To find the pressure at which Ba2ZrHfO6 (P4/mmm) has a minimum optical phonon frequency of 82.3 cm⁻¹ (within 0.5 cm⁻¹), calculations were run with PBEsol using VASP 6.6.1. Calculations exist at 0, 1.5, 3, 4.5 and 6 GPa. Settings in between were not run.

A first run is made at 0 GPa. It gives 80.2 cm⁻¹. The first run used a setting at one end of the available range, and its value came out too low. Only settings on one side of it remain, so the next run uses 1.5 GPa. It gives 82.6 cm⁻¹. Since this falls within the tolerance, the search is complete. Interpolated between the runs, the point where the value is exactly 82.3 cm⁻¹ lies at about 1.31 GPa.